This search looks for the biaxial strain in the (001) plane that gives Pd (fcc) an in-plane stress of 1.314 GPa ± 0.300 GPa. The runs are made with PBEsol in the unnamed code. The available settings are limited to -2, -1, +1 and +2 %.

The search starts at -1 %. The result is -1.802 GPa. So far the value is too low. It is known that more stretching needs more tensile stress. This points to +1 % as the next setting. The result is 1.405 GPa. This is within the tolerance of the target. The search ends with two runs in total.